The biaxial strain in the (0001) plane that brings SiO2 (P3_221) to the wanted minimum direct gap

For SiO2 (P3_221), I look for the biaxial strain in the (0001) plane at which the minimum direct gap comes to 8.049 eV, within 0.004 eV, using HSE06@PBE in GPAW 26.7.0. The structures come from an earlier relaxation with r2SCAN, not with the method used here. I can run the calculations at -1, -0.5, 0, +0.5 and +1 % and at no other settings.

I start at 0 % and get 8.095 eV. That is too high, and one run does not tell me which way to go, so I make a second run at +1 %. It gives 8.049 eV. That result is close enough to 8.049 eV, and the search ends after two runs.